Target Fermi velocity: 7.57 ×10⁵ m/s, within 0.10 ×10⁵ m/s. Candidates: 9 crystals of space group Pmmm. Calculated one by one, LDA (VWN), FLEUR. Relaxation was done separately, with r2SCAN. Candidates and their mean atomic mass, known in advance:

```
candidate,mean atomic mass (u)
TaVW2,150
AlAgPtRh,108
ZrTiSi2,49
AlNiAgPt,97
TiTaW2,149
Nb2AlCu,69
TaNbW2,160
AlCuAgPt,98
TaW2Mo,161
```

Earlier results on crystals of space group Pmmm: mean atomic mass and Fermi velocity mostly rise together. A higher mean atomic mass usually means a higher Fermi velocity. This guides which candidate to try.

1. Started with AlAgPtRh. Got 3.47 ×10⁵ m/s.
2. Too low a result points to a higher mean atomic mass, and TaW2Mo, at 161 u, is calculated next, yielding 7.55 ×10⁵ m/s.

This is the crystal we were looking for. The search ends.